The goal is the biaxial strain in the (0001) plane at which Al2GaInO6 (R3) has a band gap of 5.296 eV, to within 0.020 eV. Runs use G0W0@PBE in VASP. Before these calculations, all structures had been relaxed with PBEsol. Settings available for runs: -3.6, -2.4, -1.2 and 0 %. Intermediate values are not covered.

The first run, at 0 %, gives 4.992 eV.

Since the first run already sat at the end of the range and fell short of the target, only settings on one side are left. Next is -1.2 %: 5.178 eV.

A straight line through the last two runs reaches the target at about -2.0 %. The nearest available setting is -2.4 %, which gives 5.305 eV.

This matches the target of 5.296 eV within tolerance. The search stops after three runs.

For reference, the runs described above are listed here in order of execution.

```
strain (%),band gap (eV)
0,4.992
-1.2,5.178
-2.4,5.305
```